This search looks for the share of Ge replaced by Zr at which the volume per atom of Si3Ge3N8 (R-3m) equals 10.8 Å³, with a tolerance of 0.1 Å³. The calculations are done with PBEsol in Quantum ESPRESSO 7.5. No setting other than 0, 33.3, 66.7 and 100 % is available for a run.

The first run, at 33.3 %, gives 9.8 Å³.

This is too low, and one run does not show which direction to take. A second run at 66.7 % gives 10.3 Å³.

The last step went the right way but not far enough. The next run, at 100 %, gives 10.8 Å³.

This is within the tolerance, and the search ends.